**Finding the right thickness of a film with (001) faces for a chosen mean nearest-neighbour distance in Mo (bcc)**

At which thickness of a film with (001) faces does the mean nearest-neighbour distance of Mo (bcc) reach 2.7240 Å, within 0.0002 Å? Calculations with MEAM in LAMMPS can answer this. Runs were possible at a fixed set of settings only. These were 4.7, 6.3, 7.8 and 9.4 Å.

At 6.3 Å, the calculation gives 2.7245 Å. That is too high. One run does not show which way to go, so we try 9.4 Å. It gives 2.7228 Å. One result is above the target and the other below, at 6.3 Å and 9.4 Å. A run at 7.8 Å, in between, gives 2.7240 Å. That is within the tolerance, and the search ends.

All of these runs are collected in the table below. They appear in the order they were made.

```
thickness (Å),mean nearest-neighbour distance (Å)
6.3,2.7245
9.4,2.7228
7.8,2.7240
```